Calculations at the SevenNet-l3i5 level in SevenNet 0.13.0 are used here to find at which biaxial strain in the (100) plane the mean nearest-neighbour distance of ScAlSi2O7 (C2) equals 1.7093 Å, within 0.0007 Å. Runs are possible only at the following settings: -1.5, -0.75, 0, +0.75 and +1.5 %.

A first run at 0 % comes out at 1.7049 Å.

The value so far is too low. Because stretching a crystal usually moves its atoms apart, the next run uses +0.75 %, which gives 1.7088 Å.

Here the result falls within the tolerance around the target 1.7093 Å, and the search ends.